What biaxial strain in the (001) plane gives Si2GeO6 (C2) a minimum direct gap of 4.884 eV, within 0.005 eV? vdW-DF2 calculations in SIESTA provide the answer. The structures were relaxed beforehand with PBEsol. Calculations are available only at -4.5, -3, -1.5 and 0 %.

The first result, at 0 %, is 4.786 eV. Too low at the end of the range: the first run leaves only one side to search. Running -3 % next gives 4.856 eV. A linear estimate from the last two runs puts the target near -4.2 %. The closest available setting is -4.5 %, which gives 4.884 eV. This meets the target of 4.884 eV within the tolerance after three runs.